## Searching crystals that contain silver for a given bulk modulus

The search covers 17 crystals that contain silver and seeks a bulk modulus of 102 GPa, within 7 GPa. Each step is one PET-OMat-S calculation in UPET.

From earlier calculations, the candidates have the following volumes per atom:

```
candidate     structure  volume per atom (Å³)
TaNbAgMo3          Cmm2                  16.8
CuAgPdSn           P2_1                  16.7
NiAgIr2          P4/mmm                  14.3
InAgSe2            P3m1                  29.3
Zr2CoAg            Amm2                  18.6
Sr2AgAuSb2        P-6m2                  29.1
GaAgHg2Se3S          Cm                  27.2
TaCuAg2Te2S2       Cmm2                  28.2
NiAg2Sn          P4/nmm                  17.1
Co2Cu2Ag           R-3m                  12.7
Ca6Ag6As5P          P-6                  21.6
Al4Ni2AgRh       P4/mmm                  13.5
Al8Ag3Au4Pt          P1                  17.3
CeAg2As2          P-3m1                  22.3
Ag3BiS3             R3c                  23.7
Ca3Ag3Sb2P          P-6                  23.5
NaAgSe           P4/nmm                  22.4
```

Guide: among crystals that contain silver, earlier results link a larger volume per atom with a lower bulk modulus in most cases.

For Co2Cu2Ag, the first candidate, the bulk modulus is 142 GPa. Too high, so next a crystal with a larger volume per atom: CuAgPdSn, at 16.7 Å³. It gives 106 GPa. The search is over: this is the crystal sought. Total: two runs.